Searching among crystals of four elements for a given elastic constant C11

Among 10 crystals of four elements, we look for one whose elastic constant C11 is 320 GPa, allowing 10 GPa. Each candidate's elastic constant C11 is calculated in turn using PET-OMat-S in UPET 0.3.1.

The following table gives the mean nearest-neighbour distance of every candidate, as found in earlier calculations.

```
candidate   structure  mean nearest-neighbour distance (Å)
GaCu2BiSe4        I-4                                 2.50
MnAl2RePb2      P-4m2                                 2.69
Li2ZnAg4Pb       R-3m                                 2.73
CaFeCoSb2       I-4m2                                 2.66
Ti2NbC2N         I4mm                                 2.13
Ca2MnCuO6      P4/mmm                                 2.06
Si4Ge4SnC         R3m                                 2.30
ZrTaAlC         P-3m1                                 2.40
In8Sb3As4N       P3m1                                 2.64
YAl3NiPd     P6_3/mmc                                 2.65
```

Earlier results for crystals of four elements show that those with a larger mean nearest-neighbour distance mostly have a lower elastic constant C11, and we use this to guide the choice of the next candidate.

In8Sb3As4N is calculated first, and its elastic constant C11 is 57 GPa. The result is too low, so we pick Ti2NbC2N, which has a smaller mean nearest-neighbour distance of 2.13 Å. Its calculation gives 491 GPa. A linear estimate based on the last two results gives a mean nearest-neighbour distance of about 2.33 Å, and Si4Ge4SnC, with 2.30 Å, is closest among the remaining candidates. Its result is 109 GPa. After three runs, the search stops without finding the crystal it was meant to find. The rule behind the search and the values obtained so far place the wanted mean nearest-neighbour distance between 2.13 Å and 2.30 Å, but no remaining candidate has a mean nearest-neighbour distance in that range. Of the crystals computed, Ti2NbC2N came closest, with 491 GPa.